## Finding the biaxial strain in the (100) plane that gives HfTi2VO8 (C222) the wanted volume per atom

I looked for the biaxial strain in the (100) plane at which HfTi2VO8 (C222) has a volume per atom of 12.06 Å³, within 0.01 Å³. The runs used r2SCAN in VASP. Keep in mind that the settings are limited to -0.8, 0, +0.8 and +1.6 %.

At 0 %, the result was 11.90 Å³.

The value is too low. From physics, stretching a crystal usually gives it more volume. So the next run uses +1.6 %. The result is 12.06 Å³.

This lies within the tolerance of the target. The search took two runs.